This search goes through 12 crystals of four elements looking for a band gap of 1.01 eV, within 0.10 eV. We run WC in Quantum ESPRESSO on one candidate at a time. Before these calculations, we relaxed all structures with HSE06. Here is the mean atomic mass of each candidate, which we already know:

| candidate | mean atomic mass (u) |
|---|---|
| MgSn2SeS2 (I4/mmm) | 67.47 |
| ZnAlSbTe (R3m) | 85.43 |
| Ag2HgSiTe4 (I-42m) | 119.35 |
| Cu2ZnSnS4 (I-4) | 54.93 |
| Ba2TaBiO6 (R-3) | 76.06 |
| CsRbPb2Br6 (P4/mmm) | 111.22 |
| LaAlAu2O4 (C2/m) | 77.98 |
| Ba2LaTaO6 (R-3) | 69.05 |
| Cu2HgSiTe4 (I-42m) | 108.27 |
| TiZn2GeO6 (R3) | 34.73 |
| TiZn2SnO6 (R3) | 39.33 |
| Ga4GeSb2Te (I-42m) | 90.33 |

Previous calculations on crystals of four elements show a pattern: where the mean atomic mass is higher, the band gap is mostly smaller. This steers our choice. The search opens with Cu2HgSiTe4. Its band gap is 0.00 eV. Since we fell short, the next candidate is ZnAlSbTe, whose mean atomic mass is lower at 85.43 u. It comes out at 1.03 eV. So this is the crystal we were looking for, and the search ends after two runs.